### A target shear modulus among crystals that contain phosphorus

To find which of 16 crystals that contain phosphorus reaches a shear modulus of 8 GPa within 2 GPa, the candidates are calculated one by one with PBEsol in VASP. Values of the mean nearest-neighbour distance, known from earlier calculations, are collected below for all candidates.

```
candidate           mean nearest-neighbour distance (Å)
Li4Mg4As3P (P-43m)                                2.626
GaIn3P4 (Pmm2)                                    2.452
AlB2SbP2 (I-4m2)                                  2.135
Al2GaSbP2 (I-4m2)                                 2.433
CdPbP2 (I-42d)                                    2.568
Al3Ga2As3P2 (Imm2)                                2.413
Li9P2N (R-3m)                                     2.183
Al5As2P3 (I-4m2)                                  2.394
Al4As3P (Pm)                                      2.416
Ga4AsP3 (P-43m)                                   2.372
In3SbAsP (Pm)                                     2.617
CsK2P (Heusler)                                   3.485
In7Sb2As4P (R3m)                                  2.643
Al2Ga2As3P (Amm2)                                 2.412
B6SbAsP4 (C222)                                   2.001
AlIn3Sb2P2 (Amm2)                                 2.563
```

Within crystals that contain phosphorus, earlier results show that the shear modulus is mostly lower where the mean nearest-neighbour distance is larger. This tendency guides the selection.

A first calculation for CdPbP2 yields 25 GPa. Since the value is too high, a crystal with a larger mean nearest-neighbour distance is chosen next. This is In7Sb2As4P, with 2.643 Å, and it gives 23 GPa. Too high a result points to a larger mean nearest-neighbour distance, and CsK2P, at 3.485 Å, is calculated next, yielding 9 GPa. This crystal is therefore the one that was sought.